# Strain along [100] under uniaxial stress and the uniaxial stress of Au4Br2N3Cl (C2)

The strain along [100] under uniaxial stress is sought at which the uniaxial stress of Au4Br2N3Cl (C2) comes to -0.70 GPa, to within 0.10 GPa. Runs use PBE with Quantum ESPRESSO 7.5. The entries for this crystal cover -3, -1.5, +1.5 and +3 % and no other settings.

The first run, at +3 %, gives 1.42 GPa. So far the value is too high. It is known that more stretching needs more tensile stress. Accordingly -1.5 % is tried next and yields -0.68 GPa. This satisfies the tolerance. No more settings are tried.